The aim is to find the pressure at which ZnF2 (rutile) has a mean nearest-neighbour distance of 1.9496 Å, within 0.0040 Å. The runs were made with AM05 in Quantum ESPRESSO. For this question the available settings are 0, 3, 6, 9 and 12 GPa. No other values can be computed.

At 0 GPa, the first run yields 2.0399 Å. Here the value is too high, and pressure usually brings the atoms closer together. This points to 3 GPa as the next setting, which yields 2.0109 Å. A straight line through the last two runs reaches the target at about 9.3 GPa. The nearest available setting is 9 GPa, which gives 1.9683 Å. Drawing a straight line through the two latest points puts the target at roughly 11.6 GPa. At 12 GPa, the nearest available setting, the result is 1.9515 Å. This meets the target of 1.9496 Å within the tolerance, and no further runs are needed.

For reference, all of these runs are collected in the following table in the order they were carried out.

| pressure (GPa) | mean nearest-neighbour distance (Å) |
|---|---|
| 0 | 2.0399 |
| 3 | 2.0109 |
| 9 | 1.9683 |
| 12 | 1.9515 |